We run tblite with GFN1-xTB at several values of the biaxial strain in the (010) plane until the volume per atom of CoMo2S4 (C2/m) lies within 0.020 Å³ of 15.875 Å³. Runs are possible only at -2.25, -1.5, -0.75 and 0 %, and the search therefore stays within this set.

At -2.25 %, the first calculation yields 15.586 Å³. So far the value is too low. We know that stretching a crystal usually gives it more volume. The next run therefore uses -0.75 % and returns 15.862 Å³. That meets the tolerance, so no further run is needed.